Using PBE in GPAW, I searched 11 films that contain nitrogen for a band gap of 3.10 eV, within 0.10 eV, one calculation at a time. I started from earlier calculations, which provide the mean nearest-neighbour distance of every candidate, as listed below.

```
candidate     crystal structure    film  mean nearest-neighbour distance (Å)
Al3PN2(110)              Cmc2_1  10.1 Å                                1.962
V2CN(110)                P4/mmm   8.3 Å                                2.002
HfN(110)              rock salt  11.3 Å                                2.218
AlWN2(11-20)               P3m1   6.0 Å                                1.886
Si2N2O(010)              Cmc2_1  11.1 Å                                1.669
Sc2AlN3(001)               Immm   4.6 Å                                2.100
Nb3N5(001)                 Cmcm   5.2 Å                                1.931
BN(10-10)              wurtzite   8.9 Å                                1.502
HfNF(100)                Pmn2_1   6.6 Å                                2.002
ZrN(001)              rock salt   6.9 Å                                2.227
BeSiN2(110)               I-42d   8.6 Å                                1.711
```

Among films that contain nitrogen, earlier results suggest that a larger mean nearest-neighbour distance mostly goes with a smaller band gap. That gave me a way to choose.

I started with HfN(110), which gives 0.00 eV.

Since the value is too low, I chose BeSiN2(110), with a mean nearest-neighbour distance of 1.711 Å, which is smaller. The result is 2.67 eV.

Fitting a straight line to the last two results suggests a mean nearest-neighbour distance of about 1.629 Å. The nearest remaining candidate, Si2N2O(010) with 1.669 Å, gives 3.05 eV.

That value is what I was looking for, so the search ends with this crystal.